Finding the pressure that gives Ce2BeAs2Te (P-6m2) a target maximum atomic spin moment

At which pressure does the maximum atomic spin moment of Ce2BeAs2Te (P-6m2) come to 0.854 μB, within 0.007 μB? To answer this, PBEsol calculations are run in VASP at several settings. The set of settings for which runs can be carried out is fixed to 0, 1.5, 3, 4.5 and 6 GPa.

The first run, at 0 GPa, gives 0.898 μB. With the first run at the edge of the available settings already too high, the search can only continue in one direction. It proceeds to 1.5 GPa, where the result is 0.869 μB. Since the result moved toward the target but fell short, the next setting is 4.5 GPa, further in the same direction. It gives 0.795 μB. The target lies between the results at 1.5 GPa and 4.5 GPa, so the next run is at 3 GPa, between the two. It gives 0.836 μB. The search ends without a setting inside the tolerance. Between 1.5 GPa and 3 GPa, two adjacent settings, the result passes through 0.854 μB, yet neither run is close enough. The nearer one is 1.5 GPa, giving 0.869 μB, and a linear estimate puts the target at roughly 2.2 GPa.